At what biaxial strain in the (001) plane does HfTi2GeO8 (Pmm2) reach a minimum direct gap of 3.243 eV, to within 0.050 eV? Calculations with r2SCAN+rVV10 in VASP 6.6.1 answer this. We can run calculations at -3, -2, -1 and 0 % and at no other settings.

At 0 %, the first value obtained is 2.654 eV. The first run used the setting at one end of the range, and its value came out too low. That leaves only the settings on one side, so -1 % is tried next. It gives 2.891 eV. Since the last step fell short of the target while moving the right way, we continue to -2 %. The result is 3.135 eV. The direction was right but the step too short. A run further on, at -3 %, gives 3.386 eV. Between the neighbouring settings -3 % and -2 % the result crosses 3.243 eV, but neither run is within the tolerance, so no available setting will do. The closest result is 3.135 eV, from -2 %. A linear estimate places the target at about -2.4 %.